Using SevenNet-0 in SevenNet, we look for the biaxial strain in the (110) plane that brings the in-plane stress of Zr2HfTi2N5 (I4/mmm) to 10.851 GPa, within 1.000 GPa. Any answer must be taken from the settings that can actually be run, which are -2.4, -1.2, +1.2 and +2.4 %.

A first calculation at -1.2 % yields -7.979 GPa. So far the result is too low, and we know that more stretching needs more tensile stress. That points to +2.4 % as the next setting. It gives 11.482 GPa.

That is close enough to the target of 10.851 GPa, and the search stops after two runs. An interpolation between the runs puts exactly 10.851 GPa at roughly +2.28 %.